From a set of 10 crystals that contain aluminium, a crystal with a bulk modulus of 245.9 GPa, allowing a deviation of 7.0 GPa, is to be found. Each candidate is calculated individually in GPAW at the LDA level. Earlier calculations provide the formation energy for each candidate. These values are collected below.

| candidate | structure | formation energy (eV/atom) |
|---|---|---|
| AlIn2As2P | Cm | -0.311 |
| ScAlN2 | R-3m | -1.878 |
| Al2NiCu | P4/mmm | -0.474 |
| AlAuO2 | R-3m | -2.158 |
| GaAlP2 | P-4m2 | -0.497 |
| AlGaInAs3 | P3m1 | -0.311 |
| Al3GaSbAs3 | Cm | -0.349 |
| AlInCdSe4 | I-4 | -0.656 |
| Li2AlGaTe4 | I-4 | -0.637 |
| Al2CuRh | P4/mmm | -0.658 |

Among crystals that contain aluminium, earlier results show that the bulk modulus is mostly lower where the formation energy is higher. The candidates are chosen with this in mind.

The search starts with GaAlP2, which gives 91.2 GPa. The last result falls short of the target. A candidate with a lower formation energy is therefore calculated: ScAlN2 (-1.878 eV/atom), which yields 248.4 GPa. This is within the tolerance around the target of 245.9 GPa, so this crystal is the one sought. The search is ended after two runs.